Calculations with PET-OMat-S, performed in UPET, are used to locate the biaxial strain in the (001) plane at which BaFeCoAs2 (I-4m2) has a strain normal to the plane of -0.789 %, within 0.200 %. Within this study, a crystal can be computed at -2, -1, +1 and +2 % only.

At -1 %, the starting point, the calculation returns 1.658 %. It is well established that a crystal that is stretched in a plane usually gets thinner across it. As the current result was too high, the setting +1 % was the sensible next choice, and it returned -0.728 %. The value is acceptably close to -0.789 %, and no further runs are required.